Goal: find, among 13 crystals that contain gallium, a crystal with a bulk modulus of 56.54 GPa, within 5.00 GPa. We run MACE-MPA-0 in MACE 0.3.16 on one candidate at a time.

For each candidate, the volume per atom is already known from earlier calculations, as shown in the table.

| candidate | structure | volume per atom (Å³) |
|---|---|---|
| AlGaIn2O6 | Imm2 | 16.33 |
| ScHfAlGa | Imma | 18.64 |
| Ga4Sb2AsP | Cm | 25.74 |
| GaRu3 | P6_3/mmc | 14.10 |
| AlGa2Au3O6 | C2/m | 12.25 |
| Ga6As4PN | Pm | 20.97 |
| Ta3Nb3Ga2 | Pmm2 | 17.14 |
| ZrZn2Ga | P4/mmm | 16.84 |
| Al2Ga2Sb3As | Pm | 28.33 |
| Nb3Ga2Fe3C2 | P-4m2 | 13.33 |
| Cr2GaAuO4 | C2/m | 12.74 |
| YAl2GaN4 | Cm | 12.77 |
| Ga2TeS | R-3m | 22.55 |

In crystals that contain gallium, the trend from earlier results is that the bulk modulus is mostly lower where the volume per atom is larger. We'll let that guide the choice.

First up is Nb3Ga2Fe3C2: 191.55 GPa.

Since the result is above the target, we pick Ga4Sb2AsP with its larger volume per atom of 25.74 Å³. That gives 55.52 GPa.

So the search stops here: this crystal is the one, found after two runs.